Matching a set minimum direct gap among crystals of four elements

Goal: find which of 11 crystals of four elements has a minimum direct gap of 1.53 eV, within 0.05 eV. The minimum direct gap is calculated for one candidate at a time with PBEsol+D3(BJ) in Quantum ESPRESSO 7.5. These calculations use structures previously relaxed with r2SCAN. The mean atomic mass is already known for every candidate and is listed below.

```
candidate     structure  mean atomic mass (u)
Mg2Zn2CdSe5       I-4m2                  68.7
MgCd2HgS4         I-42m                  72.2
AlIn3As2P2         Pmm2                  72.9
Zn4TeSeS2          P3m1                  66.5
Al2InSbAs2         Imm2                  73.4
Cs2Tl2Br3Cl3       Fmm2                 102.1
Mg2ZnCdO4          R-3m                  36.3
NaLaSn2O6         Fm-3m                  49.5
Al3Ga2Sb4As        Imm2                  78.2
MgZn2CdS4          P3m1                  49.5
BaSn2PbO6          Amm2                  67.8
```

The choice follows earlier results for crystals of four elements: those with a higher mean atomic mass mostly have a smaller minimum direct gap.

The first candidate is MgCd2HgS4. Its minimum direct gap comes out as 1.05 eV.

Since the value is too low, NaLaSn2O6 is tried next for its lower mean atomic mass of 49.5 u. It gives 1.56 eV.

Found after two runs: this crystal is within the tolerance of the target value.